Using VASP with PBE, I determine at which biaxial strain in the (001) plane the minimum direct gap of Zr3N2O3 (Cmc2_1) is 2.81 eV, to within 0.01 eV. All structures used here had first been relaxed with PBEsol. My calculations are restricted to the settings 0, +0.75, +1.5 and +2.25 %, so I cannot evaluate any value in between.

Run 1 is at 0 %. It gives 2.87 eV. I began at the extreme setting of the range. That result was above the target, which leaves only the settings on one side. With +0.75 % I get 2.85 eV. The linear estimate from the last two runs is about +2.25 %. The closest setting is +2.25 %. It gives 2.78 eV. I estimate the target at about +1.61 % with a straight line through the previous two runs. Running at +1.5 %, the nearest setting, I obtain 2.82 eV. The result lies within the tolerance. I end the search after four runs.